The task is to pick from 12 films that contain aluminium the one whose band gap comes within 0.200 eV of 1.770 eV. Calculations with PBEsol in Quantum ESPRESSO are run for one candidate at a time. Earlier calculations give the mean nearest-neighbour distance of each candidate, as listed in the table below.

```
candidate	crystal structure	film	mean nearest-neighbour distance (Å)
Al2Pt(111)	antifluorite	6.8 Å	2.49
AlInO3(100)	C2/m	6.3 Å	1.85
GaAl3N4(010)	Cm	4.7 Å	1.83
AlInAsP(11-20)	R3m	10.2 Å	2.43
MgAl(001)	Fd-3m	10.6 Å	2.86
Ti4Al2CN(10-10)	P-3m1	10.4 Å	2.22
LiAlF4(110)	P-43m	8.8 Å	1.72
AlCu(110)	–	14 Å, Al at the surface	2.56
Al2O3(100)	C2/m	11.5 Å	1.79
AlIn2P3(010)	Cc	6.1 Å	2.40
Sc2AlGaN4(110)	P4/mmm	8.7 Å	2.07
Ti2TaAl3(110)	Pmmm	4.6 Å	2.74
```

Earlier results for films that contain aluminium show that mean nearest-neighbour distance and band gap mostly move in opposite directions, so that a larger mean nearest-neighbour distance tends to go with a smaller value of band gap. We use this to guide the choice among the candidates. For Al2O3(100), our first candidate, the result is 4.390 eV. We are above the target and therefore move to a larger mean nearest-neighbour distance. For Ti4Al2CN(10-10), at 2.22 Å, we find 0.000 eV. From a linear estimate through the last two results, the target should lie at a mean nearest-neighbour distance near 2.05 Å. Of the candidates still open, Sc2AlGaN4(110) at 2.07 Å is nearest. It gives 0.489 eV. The value lies below the target, so the next candidate should have a smaller mean nearest-neighbour distance. We take GaAl3N4(010), with 1.83 Å, and obtain 1.830 eV. We have therefore found the crystal we were looking for, after four runs in total.